With mBJ in VASP 6.6.1, 13 crystals of space group P1 are calculated one at a time until a minimum direct gap within 0.2 eV of 3.8 eV is found. Geometries were taken from a prior relaxation with r2SCAN. For each candidate the mean atomic mass is known in advance. The table gives these values.

| candidate | mean atomic mass (u) |
|---|---|
| Si3CO8 | 18.7 |
| ZnAu2GeTe2Se2 | 118.1 |
| Mg3Si2Ge2SnN8 | 31.6 |
| ZnCu2SnSe3S | 72.5 |
| Li2ZnGeTe2Se2 | 70.6 |
| ZrHf3O8 | 62.9 |
| Re2MoSe4 | 112.0 |
| ZrZnCu2Se3S | 69.1 |
| Ag4SiGeS6 | 60.4 |
| ZnCu2GeTe2Se2 | 84.8 |
| Mg3CdSi2Ge2N8 | 31.2 |
| CdSiGeSnO7 | 40.3 |
| Al3In5N8 | 47.9 |

Earlier work on crystals of space group P1 shows that a higher mean atomic mass is mostly found together with a smaller minimum direct gap, and this is used to direct the search.

First to be calculated is Mg3Si2Ge2SnN8, with 2.6 eV. Since the value lies below the target, Si3CO8 is chosen for its lower mean atomic mass of 18.7 u. Its result is 9.2 eV. A straight line through the last two results puts the target at a mean atomic mass of about 29.3 u. Of the remaining candidates, Mg3CdSi2Ge2N8 (31.2 u) comes nearest, and it gives 3.9 eV. This crystal meets the target of 3.8 eV, which concludes the search after three runs.